## Tuning the mean nearest-neighbour distance of AlGa3P4 (Cm) by biaxial strain in the (010) plane

Using VASP 6.6.1 with r2SCAN, runs at several values of the biaxial strain in the (010) plane are made until the mean nearest-neighbour distance of AlGa3P4 (Cm) is within 0.0020 Å of 2.3466 Å. Runs are available only at the following settings: -2, -1, 0, +1 and +2 %.

At 0 %, the starting point, the result is 2.3615 Å.

So far the result is too high. It is known that stretching a crystal usually moves its atoms apart, which points the search toward -1 %. That run gives 2.3454 Å.

The result lies within the tolerance, and the search is finished.